The aim is to find the strain along [010] under uniaxial stress at which SiGeO4 (Cmmm) has a minimum direct gap of 2.773 eV, to within 0.010 eV. Each run uses PBEsol in VASP. Results can be obtained at 0, +1, +2 and +3 %, but not at intermediate settings.

The search begins at 0 %, which gives 3.040 eV. A value too high at the extreme setting leaves settings on one side only. Of these, +1 % comes next. Its result is 2.948 eV. The last two runs, joined by a straight line, meet the target near +2.9 %. Of the available settings, +3 % is closest. It gives 2.778 eV. This is within the tolerance, and the search ends.